### Setting the biaxial strain in the (001) plane for a given maximum zone-centre phonon frequency without LO shift of Al6CuPt2 (I4/mmm)

For Al6CuPt2 (I4/mmm), the biaxial strain in the (001) plane is to be found at which the maximum zone-centre phonon frequency without LO shift comes to 304.3 cm⁻¹, with a tolerance of 0.8 cm⁻¹. The runs are done with MACE-MPA-0 in MACE 0.3.16. No settings other than -0.75, 0, +0.75 and +1.5 % are accessible for the runs.

The search is started at 0 %, where 297.5 cm⁻¹ results. This lies below the target. To see which way to go, a second run is made at +0.75 %, which gives 291.2 cm⁻¹. The linear estimate from the last two runs is about -0.81 %. At -0.75 %, the closest setting available, 304.4 cm⁻¹ is obtained. The result lies close enough to the target, and no further runs are needed. In total, three runs were made.